Suppose we need Cs3I2Br (C2/m) with a density of 4.7 g/cm³, within 0.1 g/cm³. Which pressure achieves this? Calculations with PBEsol in VASP 6.6.1 will tell. Calculations are available only at the following settings: 0, 1.5, 3 and 6 GPa.

A first calculation at 1.5 GPa returns 5.1 g/cm³.

Physics tells us that pressure raises the density. With the current value too high, the search moves to 0 GPa, which gives 4.7 g/cm³.

With this result inside the tolerance, the search ends after two runs.